# The biaxial strain in the (0001) plane at which NaInSe2 (R-3m) reaches a given Young's modulus

The question here is what biaxial strain in the (0001) plane brings the Young's modulus of NaInSe2 (R-3m) to 52 GPa, within 1 GPa. Runs with PBEsol in Quantum ESPRESSO are used to find it. The data set contains runs for 0, +1.2, +2.4 and +3.6 %, and for no other settings.

The search starts at 0 %, where the result is 63 GPa. The search started at one end of the available settings. That first value is too high, so the remaining candidates all lie on one side, and +1.2 % comes next. Its result is 60 GPa. A straight line through the last two runs reaches the target at about +4.4 %. The nearest available setting is +3.6 %, which gives 52 GPa. This is within the tolerance, and the search ends after three runs.